**On the pressure required for a given mean nearest-neighbour distance of CaSO4 (F-43m)**

This section seeks the pressure that brings the mean nearest-neighbour distance of CaSO4 (F-43m) to 1.590 Å within 0.001 Å, using a series of PBEsol+D3 calculations in GPAW 26.7.0. The set of settings at which calculations were possible is limited to 0, 1, 2 and 3 GPa.

A first run is made at 0 GPa, giving 1.598 Å. The value obtained so far is too high. Since pressure usually brings the atoms closer together, the next run uses 2 GPa, which gives 1.587 Å.

Drawing a straight line through the two most recent results suggests about 1.5 GPa. The run is therefore made at 1 GPa, the nearest available setting, and yields 1.592 Å. No available setting meets the target. The target of 1.590 Å lies between the results for the neighbouring settings 1 GPa and 2 GPa, yet neither result falls within the tolerance. The closer of the two is 1 GPa, with 1.592 Å. Linear interpolation between them reaches the target at approximately 1.4 GPa.